For GaNi5P (P4/mmm), the biaxial strain in the (100) plane is varied until the volume per atom comes within 0.020 Å³ of 11.051 Å³. All runs use r2SCAN in the unnamed code. No setting other than -1.6, -0.8, 0, +0.8 and +1.6 % is open for a run.

Starting at 0 % gives a value of 11.252 Å³.

So far the result is too high. Since stretching a crystal usually gives it more volume, the search moves to −0.8 %. The value there is 11.159 Å³.

The next setting comes from a straight line through the last two runs, which gives about −1.73 %. The nearest available choice is −1.6 %. The run there gives 11.064 Å³.

This is within the tolerance of the target. The search ends.